For WMo3Se3S5 (Pm), which share of S replaced by Te brings the lattice parameter a to 5.965 Å, within 0.020 Å? Each trial is a rev-vdW-DF2 calculation in CP2K 2026.2. The available settings are 0, 20, 60, 80 and 100 %. There are no runs at any other setting.

At 60 %, the result is 5.807 Å. 20 % next, since the result is too low and a single run shows no direction. It gives 5.651 Å.

That step went the wrong way, so next is 80 %, on the other side. It gives 5.900 Å. A linear estimate from the last two runs gives about 96 %. The closest available setting is 100 %, and it gives 6.015 Å. The search ends without a match. The target of 5.965 Å falls between the results for 80 % and 100 %, which are neighbours, but both miss the tolerance. 100 % comes closest with 6.015 Å. Interpolating linearly gives about 91 % for the target.